The aim was to find the thickness of a film with (11-20) faces for which the mean nearest-neighbour distance of Cd2SeS (P3m1) equals 2.5191 Å to within 0.0020 Å. To this end, PBEsol calculations were run with Quantum ESPRESSO 7.5. Calculations can be performed only at the following settings: 4.2, 6.3, 8.4 and 10.5 Å.

The search was started at 6.3 Å. The result was 2.5069 Å. The first value lies below the target. To establish which way to proceed, a second run was carried out at 8.4 Å. The result was 2.5081 Å. The direction of the last step was correct, but a larger change was required. At 10.5 Å, 2.5193 Å was obtained. The target of 2.5191 Å is thus met within the tolerance, and the search is ended after three runs.